## Adjusting the biaxial strain in the (0001) plane to reach a target minimum direct gap in LiCuS (P6_3/mmc)

For LiCuS (P6_3/mmc), we want to find the biaxial strain in the (0001) plane at which the minimum direct gap comes to 0.688 eV, within 0.010 eV. We answer this with calculations using PBEsol in Quantum ESPRESSO. The atomic positions and cell shapes come from an earlier relaxation with PBE. Before we look for an answer, keep in mind that calculations can only be run at a fixed set of settings, namely 0, +1, +2 and +3 %.

Our first calculation is at 0 %, and the result is 0.709 eV. A value that is too high at an extreme setting narrows the search a good deal: only the settings on one side are left. Following this, we move on to +1 %. The calculation gives 0.651 eV. The search ends without a matching setting. The target of 0.688 eV lies between the results for 0 % and +1 %, which are neighbouring settings, but neither result is within the tolerance. The closer of the two is 0 %, with 0.709 eV. A straight line between the two results would reach the target at about +0.4 %.